For Gd2SeO2 (P-3m1), the strain along [0001] under uniaxial stress yielding a band gap of 3.02 eV to within 0.01 eV is sought. HSE06 calculations with the unnamed code are used for this purpose. The crystal structures had been relaxed beforehand with PBEsol. The search was confined to the discrete settings -0.75, 0, +0.75 and +1.5 %.

At 0 %, a value of 3.14 eV is obtained. Being too high, this value is followed by a second run at -0.75 %, which is needed to determine the direction of change and gives 3.19 eV. The target is estimated at roughly +1.80 % by a straight line through the last two points. The calculation is performed at the nearest available setting, +1.5 %, giving 3.02 eV. The tolerance is therefore satisfied, and the search was completed after three runs.